The goal is the pressure that brings the density of WN (WC type) to 16.403 g/cm³, within 0.030 g/cm³. We calculate with PET-MAD-S 1.6 in UPET. Runs exist only at the following settings: 0, 4, 8 and 16 GPa.

The search begins at 0 GPa, which gives 16.211 g/cm³.

So far the result is too low. Because pressure raises the density, the next run uses 4 GPa and obtains 16.393 g/cm³.

With this result inside the tolerance, the search is complete.